### Band gap as a selection criterion for crystals that contain gallium

The 12 crystals that contain gallium considered here are calculated one at a time with LAK in VASP, until one gives a band gap of 1.17 eV within 0.07 eV. The crystal structures had previously been relaxed with PBEsol. The mean atomic mass of each candidate is already known and is listed below.

```
candidate           mean atomic mass (u)
GaFe4Os2Sn (Amm2)                     99
GaInBP3 (P3m1)                        48
Al2GaIn3N6 (Cm)                       46
TbGaAg2 (Heusler)                    111
Ga5CuSe8 (P-42m)                      75
ScGa3Cu4O8 (P-3m1)                    40
GaInSbAs (P3m1)                       95
GaInTe2 (I4/mcm)                     110
GaIn2Sb3 (Cc)                        111
GaAlAs2 (P3m1)                        62
Y4GaN5 (R-3m)                         50
GaIn2 (Fmmm)                         100
```

For crystals that contain gallium, earlier calculations indicate that the band gap is mostly smaller where the mean atomic mass is higher. The selection of candidates follows this trend. For ScGa3Cu4O8, the first candidate, the band gap comes out at 1.46 eV. With the result above the target, Y4GaN5 follows, having a mean atomic mass of 50 u, which is higher. Its result is 1.14 eV. This crystal meets the target within the tolerance and is the one sought, found after two runs.